In this exercise, the biaxial strain in the (001) plane is varied until the volume per atom of Ti2N (I4_1/amd) equals 12.046 Å³ within 0.020 Å³. The values are calculated with PBEsol using VASP 6.6.1. The search is restricted to the settings at which runs can be performed, namely -2.4, -1.6, -0.8 and 0 %.

We begin at 0 %, which yields 12.339 Å³. As the value found so far is too high and stretching a crystal usually gives it more volume, the search continues with −0.8 %. The result at this setting is 12.198 Å³. Drawing a straight line through the two most recent points, we expect the target at roughly −1.66 %. The closest setting we can use is −1.6 %. It gives 12.057 Å³. The result therefore meets the target within the tolerance. In total, three runs were needed.